**Finding a crystal with a target surface energy among films with (001) faces that contain arsenic**

Among 10 films with (001) faces that contain arsenic, I looked for one with a surface energy of 0.261 J/m² (within 0.030 J/m²), calculating candidates one by one with MACE-MPA-0 in MACE. The table below gives the mean nearest-neighbour distance of the candidates, taken from earlier calculations.

```
candidate        crystal structure    film  mean nearest-neighbour distance (Å)
FeAsS(001)                  P2_1/c  10.5 Å                               2.2201
CdAs(001)                     Pbca   4.1 Å                               2.5659
Cu2As(001)                  P4/nmm  11.9 Å                               2.5553
PdAs2(001)                    Pa-3   6.0 Å                               2.4593
CoAs(001)                     Pnma  11.7 Å                               2.3187
InAs(001)                rock salt  11.5 Å                               2.8197
BaNi2As2(001)                 C2/m   7.9 Å                               2.5035
Li2MnCoAs2(001)              P-4m2  18.7 Å                               2.5172
SnAs(001)                rock salt  17.1 Å                               2.8184
NaMgAs(001)                 P4/nmm  21.6 Å                               2.8395
```

The choice of the next candidate is guided by earlier results for films with (001) faces that contain arsenic, in which a larger mean nearest-neighbour distance mostly coincided with a lower surface energy.

The calculation for FeAsS(001), the first candidate, gives 1.190 J/m². Since the result is above the target, I chose a crystal with a larger mean nearest-neighbour distance, namely SnAs(001) (2.8184 Å), which gave 0.322 J/m². The value is too high. Moving to a larger mean nearest-neighbour distance, the next candidate was NaMgAs(001), with 2.8395 Å, and it gave 0.274 J/m². With this result, the crystal sought has been found, after three runs.